We seek, among 8 crystals that contain antimony, a crystal with a minimum direct gap of 1.1 eV. A deviation of 0.1 eV is accepted. Each candidate is calculated separately with rSCAN, using VASP. The structures used here come from an earlier relaxation with PBE+D3(BJ). The mean atomic mass requires no new calculation. The table shows it for every candidate.

```json
[
  {"candidate": "BiSb3Te2Se4 (R3m)", "mean atomic mass (u)": 115},
  {"candidate": "BiSb3Te5Se (Cm)", "mean atomic mass (u)": 129},
  {"candidate": "ScSb3Te2Se4 (R3m)", "mean atomic mass (u)": 98},
  {"candidate": "NbSbF8 (Cmmm)", "mean atomic mass (u)": 37},
  {"candidate": "ScSb3Te5Se (Cm)", "mean atomic mass (u)": 113},
  {"candidate": "Sb2Se3 (Pnma)", "mean atomic mass (u)": 96},
  {"candidate": "NbSbCl8 (Cmmm)", "mean atomic mass (u)": 50},
  {"candidate": "BiSb3Te4Se2 (Pm)", "mean atomic mass (u)": 124}
]
```

We draw on earlier results for crystals that contain antimony. In these, a higher mean atomic mass usually comes with a smaller minimum direct gap. The search is guided accordingly. A first calculation, for BiSb3Te2Se4, gives a minimum direct gap of 0.4 eV. The value is too low. A lower mean atomic mass is called for, so Sb2Se3 comes next (96 u). The result is 1.0 eV. This crystal meets the requirement, and the search ends.